At which strain along [001] under uniaxial stress does the density of Co2Ni3Cu2 (Cm) reach 8.940 g/cm³, within 0.004 g/cm³? EAM calculations in LAMMPS answer this. Only the settings -1.6, -0.8, 0, +0.8 and +1.6 % can be computed.

A first calculation at 0 % returns 8.903 g/cm³.

It is known that stretching a crystal usually lowers its density. The value so far is too low, so the search continues with -1.6 %, which yields 8.940 g/cm³.

This matches the target within the tolerance. The search ends here, after two runs.